## Locating the biaxial strain in the (110) plane that yields a desired in-plane stress for Ba2TiSnO6 (P4/mmm)

We determine the biaxial strain in the (110) plane at which Ba2TiSnO6 (P4/mmm) attains an in-plane stress of -1.69 GPa to within 0.30 GPa, using PBE in VASP 6.6.1. No setting other than -1, -0.5, +0.5 and +1 % can be sampled.

We start at +1 % and obtain 3.01 GPa. +0.5 % is chosen next because the value is too high and more stretching needs more tensile stress. This run gives 1.54 GPa. A straight line through the last two runs reaches the target at about -0.60 %. The nearest available setting, -0.5 %, gives -1.61 GPa. This lies within the tolerance, and the search ends after three runs.